**Screening crystals of two elements for a target shortest interatomic distance**

Among 14 crystals of two elements, the aim is to find one with a shortest interatomic distance of 2.70 Å, within 0.03 Å. The shortest interatomic distance is calculated with r2SCAN+rVV10 in the unnamed plane-wave code, one candidate at a time.

For each candidate the mean atomic mass is known in advance, as listed below.

| candidate | mean atomic mass (u) |
|---|---|
| SnS (GeS type) | 75.4 |
| InSe (R3m) | 96.9 |
| MoTe2 (P2_1/m) | 117.0 |
| Ta2N (P-3m1) | 125.3 |
| Bi2Te3 (tetradymite) | 160.2 |
| TiS2 (CdI2 type) | 37.3 |
| TaS2 (CdI2 type) | 81.7 |
| PtS2 (CdI2 type) | 86.4 |
| SnO (P4/nmm) | 67.4 |
| Tl2S (P-3m1) | 146.9 |
| GaS (P6_3/mmc) | 50.9 |
| CuF2 (CdCl2 type) | 33.8 |
| Bi2Se3 (tetradymite) | 131.0 |
| Sb2Te3 (tetradymite) | 125.3 |

Among crystals of two elements, the mean atomic mass and the shortest interatomic distance mostly rise together, according to earlier results. The search uses this relation. CuF2 is calculated first. The result is 2.03 Å. The value falls short of the target, so the search moves to a higher mean atomic mass. The next candidate, MoTe2, has 117.0 u. It yields 2.70 Å. This crystal meets the target of 2.70 Å within the tolerance. Two runs were needed in total.